Among 8 crystals of space group C2/c, the search looks for a volume per atom of 14.27 Å³, allowing 0.50 Å³. Each candidate is calculated separately with vdW-DF-C09 in SIESTA.

The mean atomic mass of every candidate is already known and is listed below.

| candidate | mean atomic mass (u) |
|---|---|
| ScSbS2 | 57.7 |
| ZnMoO4 | 37.6 |
| TiGe2O6 | 32.1 |
| Ni4B3 | 38.2 |
| RuO4 | 33.0 |
| ScBiS2 | 79.5 |
| AlInS2 | 51.5 |
| Ge2SnO6 | 40.0 |

Among crystals of space group C2/c, a higher mean atomic mass has mostly gone with a larger volume per atom in earlier results. The search uses this as a guide.

1. Run 1: ScBiS2, with a volume per atom of 24.27 Å³.
2. The result exceeds the target. Next comes AlInS2, whose mean atomic mass is lower at 51.5 u. Result: 22.56 Å³.
3. This is too high, so the next candidate has a lower mean atomic mass: TiGe2O6, with 32.1 u. It gives 12.86 Å³.
4. By a linear estimate, the target corresponds to a mean atomic mass of about 34.9 u. Among the remaining crystals, RuO4 at 33.0 u is closest. It gives 14.01 Å³.

This matches 14.27 Å³ within the tolerance. The search ends here.